# Selecting among crystals of three elements by band gap

Among 12 crystals of three elements, the search looks for one with a band gap of 1.2 eV, within 0.1 eV. Each candidate is calculated separately with HSEsol in VASP. Before these calculations, all structures had been relaxed with HSE06.

Already known for every candidate is the mean atomic mass, listed here:

| candidate | structure | mean atomic mass (u) |
|---|---|---|
| Ba2SO | Pnnm | 80.68 |
| Mg6SeS5 | P-62m | 32.09 |
| Zn6SeS5 | P-62m | 52.63 |
| GeSiO3 | cubic perovskite | 29.74 |
| BaCu2O2 | I4_1/amd | 59.28 |
| Mg6Se5S | C2/m | 47.73 |
| TiGeO3 | cubic perovskite | 33.70 |
| V2Zn2O7 | C2/m | 31.33 |
| GaCuTe2 | I-42d | 97.12 |
| ZrGeO3 | cubic perovskite | 42.37 |
| GaBiO3 | Cm | 65.34 |
| HfPb2Se4 | I4/mmm | 129.82 |

In crystals of three elements, the band gap is mostly smaller when the mean atomic mass is higher, as earlier results show. The search uses this trend to pick candidates.

The first candidate is GaBiO3, with a band gap of 3.3 eV.

Since the value is above the target, a crystal with a higher mean atomic mass is chosen next. This is HfPb2Se4, at 129.82 u, and it gives 0.8 eV.

With the value too low, GaCuTe2 follows, with a lower mean atomic mass of 97.12 u. It yields 1.2 eV.

That is within the tolerance, which ends the search with this crystal.